The volume per atom of CsO (Immm) is to be brought to 24.4 Å³, within 0.2 Å³, by choice of the share of Cs replaced by Rb. Runs at several settings are calculated with PBEsol in VASP. Runs can be performed at the following settings only: 0, 25, 50, 75 and 100 %.

The first run is made at 50 %, and 23.6 Å³ is obtained. Too low a value is found, but one run does not show the direction. A second run at 0 % gives 25.4 Å³.

The last two runs are joined by a straight line, which meets the target at about 28 %. The nearest setting, 25 %, gives 24.5 Å³. The result lies close enough to the target, and no further runs are needed. In total, three runs were made.